Sought: which of 12 elemental crystals has a Debye temperature of 226.27 K, within 20.00 K. The Debye temperature is calculated with PET-OMAD-S in UPET 0.3.1, one candidate at a time.

Known volume per atom of the candidates, from previous calculations:

```
candidate	structure	volume per atom (Å³)
Sn	Cmcm	37.63
Rh	hcp	13.47
Ag	P6_3/mmc	16.62
Ag	hcp	16.64
Al	fcc	16.18
Ir	R-3m	14.04
Hf	hcp	21.71
Pb	hcp	30.00
Rh	fcc	13.48
Ba	hcp	58.33
C	I4/mmm	5.94
Pd	P6_3/mmc	14.57
```

The choice was guided by earlier results for elemental crystals: where the volume per atom is larger, the Debye temperature is mostly lower. The first candidate is Al, with a Debye temperature of 482.35 K. Above target, so the next candidate has a larger volume per atom: Hf at 21.71 Å³, giving 216.84 K. With this, a crystal matching the target of 226.27 K is identified. The search ends here.